To find the pressure for which the phonon-limited hole mobility at 300 K of ZnSe (zinc blende) is 77 cm²/(V s) (within 1 cm²/(V s)), I ran a series of PBEsol calculations in Quantum ESPRESSO 7.5. Mobilities combine HSE06 bands (VASP) with GGA electron–phonon couplings (Quantum ESPRESSO). Only 0, 0.5, 1 and 2 GPa can be used as settings.

At 2 GPa, the first calculation yields 88 cm²/(V s).
First run: an extreme setting, and the value is too high. There is nothing further out in that direction, so the search moves the other way. 0.5 GPa gives 80 cm²/(V s).
A straight line through the last two runs reaches the target at about -0.06 GPa. The nearest available setting is 0 GPa, which gives 77 cm²/(V s).
This falls within the tolerance, which ends the search after three runs.